To find the strain along [1-100] under uniaxial stress at which the transverse strain of La2O3 (P-3m1) comes to −0.8 % (within 0.1 %), I ran PET-MAD-S 1.6 calculations in UPET 0.3.1. The available runs are at -2, -1, +1 and +2 %, and computing at any other setting was not possible.

The first run, at +1 %, gives −0.4 %. Here the physics helps: a crystal that is stretched in one direction usually shrinks across it. With the current value too high, the search moves to +2 %, giving −0.8 %. With that, the target is met within tolerance and no further runs are needed.